At which biaxial strain in the (0001) plane does the in-plane stress of AgAu3O2 (R-3m) reach -0.47 GPa, within 0.09 GPa? We answer this with TPSS calculations in VASP 6.6.1. The calculations can be set up for the following settings and no others: -1.5, -0.75, +0.75 and +1.5 %.

The first run, at +0.75 %, gives 0.40 GPa. It is known that more stretching needs more tensile stress. The value so far is too high, so the next run uses -0.75 %, with a result of -0.48 GPa. This falls within the tolerance. The search is complete after two runs.